Calculations with LDA in GPAW 26.7.0 locate the biaxial strain in the (110) plane that brings the density of Si (diamond) to 2.278 g/cm³, within 0.006 g/cm³. The computed data cover only the settings 0, +1.2, +2.4 and +3.6 %.

Initially, at +3.6 %, the value is 2.236 g/cm³. It is known that stretching a crystal usually lowers its density. As the value obtained so far is too low, +1.2 % is chosen next and yields 2.319 g/cm³.

A linear estimate places the target at about +2.4 %. The run at the nearest setting, +2.4 %, yields 2.278 g/cm³. This is within the tolerance of the target, and the search ends.